Among 13 crystals that contain chlorine, a crystal with a band gap of 5.7 eV (tolerance 0.3 eV) is sought. Each candidate is calculated separately with SCAN in VASP.

For guidance, the previously known mean atomic mass of each candidate is listed.

```
candidate                   mean atomic mass (u)
NaLiCl2 (P4/mmm)                           25.21
K2SnCl6 (P2_1/c)                           45.51
CsHgCl3 (cubic perovskite)                 87.97
CsCuCl3 (cubic perovskite)                 60.56
SrClF (P4/nmm)                             47.36
MgCl2 (rutile)                             31.74
LaTeCl (P4/nmm)                           100.65
Cs2AgBiCl6 (Fm-3m)                         79.54
AgCl (wurtzite)                            71.66
MgCdAsCl (P-6m2)                           61.77
Mg4AsCl5 (P-62m)                           34.94
Rb2TiCl6 (Fm-3m)                           47.94
CsCaCl3 (cubic perovskite)                 55.87
```

Selection rule, valid for crystals that contain chlorine: a higher mean atomic mass mostly indicates a smaller band gap, according to earlier results.

Starting with Rb2TiCl6, the calculation yields a band gap of 2.4 eV. To raise the result, NaLiCl2 is chosen, whose mean atomic mass is lower (25.21 u). Its value is 6.5 eV. Assuming a linear relation between the last two points gives 29.65 u. The remaining candidate closest to this in mean atomic mass is MgCl2 (31.74 u). Its value is 5.6 eV. The search is complete: the crystal sought has been identified after three runs.